Biaxial strain in the (100) plane needed for a target volume per atom of Ca2SiO4 (I4/mmm)

This search varies the biaxial strain in the (100) plane for Ca2SiO4 (I4/mmm). The target volume per atom is 10.515 Å³, within 0.030 Å³. Each run is a calculation with HSE06 in the unnamed code. The available settings are -1, 0, +1 and +2 %. No other setting can be run.

Run 1 is at 0 %. It gives 10.564 Å³.
Result so far: too high. From physics, stretching a crystal usually gives it more volume. The search therefore continues with -1 %, which gives 10.432 Å³.
Settings -1 % and 0 % are neighbours. Their results bracket 10.515 Å³, but neither lies within the tolerance. No setting in between is available. Best result: 0 %, with 10.564 Å³. Estimate from a straight line: about -0.4 %.